# Search for the pressure that gives GeN2 (Pa-3) a target minimum direct gap

The question is at which pressure the minimum direct gap of GeN2 (Pa-3) reaches 4.05 eV, within 0.04 eV. Calculations with r2SCAN in the unnamed code answer it. Calculations can be performed at 0, 5, 10, 15 and 20 GPa and at no other setting.

The first run is made at 0 GPa. It gives 3.43 eV. Run 1 used the outermost setting. The value was below the target. Settings past this end do not exist. The search therefore continues inward with 5 GPa. This run gives 3.65 eV.

Drawing a straight line through the last two runs puts the target at about 14.1 GPa. The run is made at 15 GPa, as close as possible. It gives 4.06 eV. This matches the target of 4.05 eV closely enough. The search ends.